Finding the biaxial strain in the (100) plane that gives GaInO3 (Cm) the wanted mean nearest-neighbour distance

We want to find the biaxial strain in the (100) plane at which GaInO3 (Cm) has a mean nearest-neighbour distance of 1.952 Å, within 0.001 Å. The runs are done with PET-OMAD-S in UPET 0.3.1. Keep in mind that calculations are available only at -3, -1.5, 0, +1.5 and +3 %, so the answer has to be one of these settings.

Starting at 0 %, we find 1.956 Å. So far the result is too high. Recall that stretching a crystal usually moves its atoms apart. Following that, we try -3 % next and obtain 1.943 Å.

Drawing a straight line through the last two results, we expect the target at about -0.9 %. The nearest setting we can use is -1.5 %, and it gives 1.949 Å. Neither -1.5 % nor 0 % gives a result within the tolerance, although the target of 1.952 Å lies between them and they are adjacent settings. The closest result is the one for -1.5 %, namely 1.949 Å. A straight-line estimate between the two places the target at about -0.9 %.